Among 10 crystals that contain lanthanum, we seek one with a maximum zone-centre phonon frequency without LO shift of 227.6 cm⁻¹ within 10.0 cm⁻¹. The maximum zone-centre phonon frequency without LO shift is calculated for one candidate at a time with PET-OMat-S in UPET 0.3.1. For each candidate, the bulk modulus has been determined in earlier calculations. These values are collected below.

```
candidate,structure,bulk modulus (GPa)
BaLaNi2S6,Fm-3m,83.05
La2ZnP2Te,P-6m2,45.56
LaYAl2Si2,Imm2,80.08
LaYGa4Rh6,P6/mmm,141.44
KLaCl4,R-3m,21.87
La2ScAlO6,Pm,88.75
La2Ge,P6_3/mmc,49.66
NaLaAsI,P4/mmm,38.31
NaLaSbI,P4/mmm,35.16
La3Sn,Cu3Au type,42.84
```

Within crystals that contain lanthanum, a higher bulk modulus has mostly been found together with a higher maximum zone-centre phonon frequency without LO shift in previous results, and this observation informs which candidate is examined next.

We begin with La2ZnP2Te, for which the maximum zone-centre phonon frequency without LO shift comes out as 423.0 cm⁻¹.

The result being too high, the search proceeds to KLaCl4, whose bulk modulus of 21.87 GPa is lower. It returns 232.7 cm⁻¹.

Its result meets the target of 227.6 cm⁻¹, so this is the crystal that was looked for.